# Finding the pressure at which Sr2ZrTiO6 (I4/m) reaches a wanted density

Question: for which pressure is the density of Sr2ZrTiO6 (I4/m) equal to 5.56 g/cm³, within 0.01 g/cm³? I settle it with calculations at the PET-OMAD-S level in UPET. The settings available to me are 0, 2, 4, 6 and 8 GPa, and nothing in between.

At 0 GPa I obtain 5.37 g/cm³. 2 GPa is the next setting I try, because the value is too low and pressure raises the density. It yields 5.43 g/cm³. A linear estimate from the last two runs puts the target at about 6.3 GPa. I use the nearest setting, 6 GPa, and obtain 5.56 g/cm³. This satisfies the tolerance, so no further run is needed.